You want to know what pressure brings the minimum direct gap of MgZn2SeS2 (P3m1) to 1.86 eV, give or take 0.01 eV. I find out with PBE in VASP. I can run the calculations at 0, 1, 2, 3 and 4 GPa and at no other settings.

The first run, at 1 GPa, gives 1.75 eV.

Too low so far, and one point does not show which way to move. A second run at 3 GPa gives 1.86 eV.

This meets the target 1.86 eV within the tolerance, so no further runs are needed.